At what strain along [1-100] under uniaxial stress does WSi2 (P6_222) have a transverse strain of -0.32 %, within 0.03 %? r2SCAN runs in VASP are used to find out. At -1.6, -0.8, +0.8 and +1.6 % a run is possible, and at no other setting.

A first calculation at -1.6 % returns 0.31 %.

So far the result is too high, and a crystal that is stretched in one direction usually shrinks across it. That points to -0.8 %, which gives 0.15 %.

The last two results, joined by a straight line, point to about +1.55 %. At +1.6 %, the closest setting, the value is -0.31 %.

Close enough to -0.32 %. The search stops after three runs.

For reference, the runs in the order they were carried out:

| strain (%) | transverse strain (%) |
|---|---|
| -1.6 | 0.31 |
| -0.8 | 0.15 |
| 1.6 | -0.31 |